## Searching among crystals that contain indium for a chosen maximum zone-centre phonon frequency without LO shift

This section searches 14 crystals that contain indium for one with a maximum zone-centre phonon frequency without LO shift of 227.6 cm⁻¹, to within 20.0 cm⁻¹. Candidates are calculated one at a time with MACE-MPA-0 in MACE. The volume per atom of each candidate, known from earlier calculations, is listed in the table below.

| candidate | structure | volume per atom (Å³) |
|---|---|---|
| Al3In3Ni4 | P2/m | 16.0 |
| InCd2SbO2 | I4/mmm | 18.8 |
| GaIn2B2Sb5 | Imm2 | 26.9 |
| TaInSn2O6 | P4/mmm | 14.1 |
| AlInO3 | Cc | 15.5 |
| AlGaInN3 | Cm | 12.6 |
| InCu2BiO4 | P2/m | 15.7 |
| LaIn2BiO6 | R32 | 14.4 |
| In2Fe4Co | R-3m | 14.2 |
| InAgSe2 | I-42d | 29.1 |
| Ga3InBiAs3 | Amm2 | 27.5 |
| In6As4PN | Pm | 26.3 |
| Mg2MnIn | Heusler | 20.0 |
| Ba3In2Se3O3 | Imm2 | 26.2 |

Earlier results suggest a useful rule for crystals that contain indium: where the volume per atom is larger, the maximum zone-centre phonon frequency without LO shift is mostly lower. The search followed this rule in choosing candidates.

For AlGaInN3, the first candidate, the maximum zone-centre phonon frequency without LO shift is 678.9 cm⁻¹. With the result too high, Ba3In2Se3O3 is chosen next for its larger volume per atom of 26.2 Å³. It gives 573.1 cm⁻¹. This is too high, so a crystal with a larger volume per atom is tried next: InAgSe2, whose volume per atom is 29.1 Å³. It gives 188.9 cm⁻¹. A linear estimate from the two most recent results places the target near a volume per atom of 28.8 Å³. Among the crystals left, Ga3InBiAs3, with 27.5 Å³, is closest and yields 226.5 cm⁻¹. This crystal therefore meets the target of 227.6 cm⁻¹, and no further candidates need to be examined.